# Selection of crystals of space group Immm by maximum zone-centre phonon frequency without LO shift

Among 11 crystals of space group Immm, one is sought whose maximum zone-centre phonon frequency without LO shift lies within 20.0 cm⁻¹ of 200.3 cm⁻¹. Candidates are calculated one after the other, using PET-OMat-S in UPET 0.3.1. Below is the volume per atom for every candidate. These values were calculated earlier.

| candidate | volume per atom (Å³) |
|---|---|
| Ni2RuSi6 | 13.91 |
| Hf2Ta3C5 | 11.69 |
| Ge3SeS2 | 21.02 |
| Li2NiO2 | 9.77 |
| Mn2Fe3 | 11.19 |
| VW2Si6 | 13.43 |
| Ti2MoN3 | 9.76 |
| Ge2SnS3 | 21.74 |
| CrGa4 | 18.23 |
| Ti3WO8 | 11.12 |
| Cr3CN2 | 8.77 |

Within crystals of space group Immm, the maximum zone-centre phonon frequency without LO shift is mostly lower where the volume per atom is larger. Earlier results show this trend. It guides which candidate comes next.

1. The first run is for Li2NiO2. Its maximum zone-centre phonon frequency without LO shift is 616.3 cm⁻¹.
2. Too high. Ge3SeS2 is chosen next for its larger volume per atom of 21.02 Å³. The result is 193.3 cm⁻¹.

That is close enough to 200.3 cm⁻¹. This crystal is the one looked for.